The question is at which pressure the mean nearest-neighbour distance of WC (WC type) reaches 2.182 Å, within 0.001 Å. Calculations with PBEsol in the unnamed plane-wave code answer it. Runs are available only at 0, 2.5, 5 and 7.5 GPa.

The first run, at 0 GPa, gives 2.191 Å. The next run uses 5 GPa and gives 2.182 Å. This choice follows from the last result, which was too high, and from the fact that pressure usually brings the atoms closer together. This meets the target of 2.182 Å within the tolerance. The search is complete.